# Share of Pd replaced by Li and the distance to the site's neighbours of Ni2Pd4Ge3 (Amm2)

Calculations with PBEsol in VASP show at which share of Pd replaced by Li the distance to the site's neighbours of Ni2Pd4Ge3 (Amm2) comes to 2.4678 Å, within 0.0040 Å. The calculations can be done at 0, 6.25, 12.5 and 25 % only.

The first run, at 25 %, gives 2.5572 Å. The search started from an extreme setting. That run gave a value that was too high. All remaining settings therefore lie on one side. The next choice was 6.25 %, which gave 2.5187 Å. The last step went the right way but not far enough. So the next run is at 0 %, further on. It gives 2.4674 Å. The result lies within the tolerance. No further runs are needed.